# Searching crystals that contain barium for one with the wanted formation energy

I went looking among 15 crystals that contain barium for one with a formation energy of -0.56 eV/atom (tolerance 0.10 eV/atom), running SIESTA with LDA on one candidate after another.

Here is the mean nearest-neighbour distance for each candidate, taken from earlier calculations:

| candidate | mean nearest-neighbour distance (Å) |
|---|---|
| BaAu2AsP (I4mm) | 2.63 |
| BaMg2Bi2 (P-3m1) | 3.05 |
| Ba2GeSnO6 (P4/mmm) | 2.12 |
| Ba3CaTa2O9 (P-3m1) | 2.16 |
| BaHf2SnO6 (Pmm2) | 2.15 |
| BaSrPb2O6 (P4mm) | 2.23 |
| BaZnSO (Cmcm) | 2.25 |
| BaPd2SeC (P4mm) | 2.45 |
| BaMnPb2 (I4/mmm) | 3.02 |
| BaIr2B2 (I4/mmm) | 2.36 |
| BaSrNb2O6 (P4/mmm) | 2.17 |
| Ba3Na3BiP2 (P-6) | 3.13 |
| Ba2ZrSnO6 (P4/mmm) | 2.23 |
| Ba3SeS2 (P-3m1) | 3.17 |
| BaSrHf2O6 (Imm2) | 2.16 |

Earlier results for crystals that contain barium show that those with a larger mean nearest-neighbour distance mostly have a higher formation energy, so I used that to guide my choice.

I began with BaZnSO and found a formation energy of -2.14 eV/atom.

That was too low. I tried BaAu2AsP next, with a mean nearest-neighbour distance of 2.63 Å, which is larger, and found -0.53 eV/atom.

That makes this the crystal I was after, matching -0.56 eV/atom closely enough.